Problem: at which pressure does the band gap of AlB2N3 (Amm2) reach 1.85 eV, within 0.02 eV? Calculations with PBE+D3(BJ) in VASP 6.6.1 answer this. Runs can be done only at 0, 1, 2, 3 and 4 GPa.

Starting at 0 GPa, the result is 2.27 eV.

At the outermost setting the value was already too high. The remaining settings therefore all lie on one side, and 2 GPa comes next, giving 2.03 eV.

The last step went the right way but not far enough, so the next run is at 4 GPa, further on. It gives 1.86 eV.

The search therefore ends here, after three runs, with a result close enough to 1.85 eV.